Ionisation energy of Sn2TeSe (single layer) as a function of biaxial strain in its plane

Calculations with HSE12s in VASP are used to find the biaxial strain in its plane at which Sn2TeSe (single layer) has an ionisation energy of 4.3 eV, within 0.1 eV. The crystal structures had been relaxed beforehand with HSE06. Calculations can be carried out at -1, 0, +1 and +2 % and at no other settings.

A first run is made at +1 % and gives 4.6 eV. The value exceeds the target. Since the direction is not known from a single run, a second run is made at +2 %, giving 4.8 eV. The direction of the last step was incorrect. A run on the opposite side, at 0 %, gives 4.5 eV. From a straight line through the two most recent results, the target is expected near -1.3 %. At -1 %, the closest available setting, 4.3 eV is obtained. The tolerance is met, and the search is concluded after four runs.